Crystals that contain oxygen: selection by minimum direct gap

Calculations with PBEsol in Quantum ESPRESSO 7.5, made for one candidate at a time, are used to identify which of 13 crystals that contain oxygen has a minimum direct gap of 6.3 eV, within 0.1 eV. Listed below is the mean atomic mass of each candidate, known before the search.

| candidate | structure | mean atomic mass (u) |
|---|---|---|
| RbCaHfNbO6 | F-43m | 49.3 |
| Ta3SbO10 | Pmm2 | 58.9 |
| Mg2ZnCdO4 | Amm2 | 36.3 |
| MgNb2O6 | P-42_1m | 34.0 |
| TiGeO4 | Imm2 | 30.7 |
| Na2TaNO6 | R32 | 33.7 |
| Li16Ta2N8O | R-3 | 22.3 |
| La4PtO8 | Cmmm | 67.6 |
| SiCO4 | P2_1 | 17.3 |
| NaCu7O4 | P2/m | 44.3 |
| ZnSb2O6 | P4_2/mnm | 45.0 |
| BaTiSO2 | P4/mmm | 49.9 |
| Ba2TaBiO6 | Amm2 | 76.1 |

Among crystals that contain oxygen, a higher mean atomic mass has mostly gone with a smaller minimum direct gap in earlier results. The choice of candidate follows this.

Calculation begins with La4PtO8, which gives 2.0 eV. Too low a result leads to Li16Ta2N8O, a candidate with a lower mean atomic mass (22.3 u). The calculation gives 3.5 eV. A lower mean atomic mass is needed after this low result, and SiCO4, at 17.3 u, is calculated next, giving 6.3 eV. That crystal meets the target of 6.3 eV, and the search stops here.